**Identification among crystals with the cubic perovskite structure of a crystal with a given transverse speed of sound**

Which of 10 crystals with the cubic perovskite structure has a transverse speed of sound of 2.18 km/s, to within 0.09 km/s? Candidates are calculated one after another with MACE-MPA-0 in MACE 0.3.16. The mean nearest-neighbour distance of each candidate is known from earlier calculations and is listed below.

| candidate | mean nearest-neighbour distance (Å) |
|---|---|
| CsSbO3 | 2.27 |
| CdPbO3 | 2.27 |
| KTaO3 | 2.18 |
| HfPbO3 | 2.25 |
| ZrSnO3 | 2.27 |
| NiHgF3 | 2.20 |
| KPbCl3 | 3.09 |
| YAlO3 | 2.01 |
| CaTaO3 | 2.18 |
| GdTiO3 | 2.12 |

In earlier results for crystals with the cubic perovskite structure, those with a larger mean nearest-neighbour distance have, for the most part, a lower transverse speed of sound. The selection of candidates takes this into account. The initial calculation, for CdPbO3, returns 1.93 km/s. Too low. The search turns to NiHgF3, whose mean nearest-neighbour distance of 2.20 Å is smaller, and finds 2.19 km/s. The deviation from the target is within the tolerance, which identifies this crystal as the one sought.